Using LDA in CP2K, we calculate the effective electron mass of candidates from a set of 10 crystals of three elements, one at a time, until one lies within 0.090 mₑ of 8.004 mₑ. We did not relax the structures with the same method. They had already been relaxed with r2SCAN. For each candidate, the band gap is known from previous calculations:

| candidate | band gap (eV) |
|---|---|
| Ga3InN4 (Cm) | 0.9 |
| Sc5BN6 (P3m1) | 1.6 |
| ScOF (P2_1/c) | 4.4 |
| GaInS3 (C2/m) | 0.4 |
| K2SnF6 (Fm-3m) | 5.3 |
| K2SnCl6 (Fm-3m) | 2.1 |
| NaScF4 (P-6) | 5.9 |
| KNaCl2 (Cmcm) | 3.0 |
| K2ZrO3 (Pnma) | 3.6 |
| GaAlP2 (Cm) | 1.5 |

We can use a trend from earlier results here. For crystals of three elements, those with a larger band gap mostly also have a larger effective electron mass.

Our first candidate, K2SnCl6, gives an effective electron mass of 0.420 mₑ. Since the result is too low, the next candidate should have a larger band gap. We take NaScF4 (5.9 eV) and get 7.981 mₑ. Its value is close enough to 8.004 mₑ, which makes it the crystal we wanted. The search took two runs.